Which pressure brings the mean nearest-neighbour distance of SrZrO3 (cubic perovskite) to 2.240 Å, within 0.001 Å, was established by successive rigid-ion Morse calculations with LAMMPS. Only the settings 0, 1.5, 3 and 6 GPa can be examined, as the runs are restricted to these values.

The value obtained at 1.5 GPa, the starting point, is 2.245 Å. It is known that pressure usually brings the atoms closer together. As the result so far was too high, the search continued with 6 GPa, yielding 2.229 Å.

A linear estimate based on the two most recent runs places the target near 2.9 GPa, so the next calculation is made at 3 GPa, the closest available setting. It yields 2.240 Å. This lies within the tolerance, and the search ended there.